# Reaching a target mean nearest-neighbour distance in SrAl2PbO6 (P4/mmm) by varying the pressure

Which pressure gives SrAl2PbO6 (P4/mmm) a mean nearest-neighbour distance of 2.0217 Å, within 0.0010 Å? We find out by calculation with r2SCAN in VASP 6.6.1. Runs are available only at 0, 1.5, 3 and 6 GPa.

The first run, at 0 GPa, gives 2.0339 Å.
At this point the value is too high. A known fact helps here: pressure usually brings the atoms closer together. It points the search toward 3 GPa. The value for 3 GPa is 2.0214 Å.
That result is close enough to the target of 2.0217 Å. The search stops here.
Exactly 2.0217 Å would correspond to about 2.93 GPa, interpolated between the runs.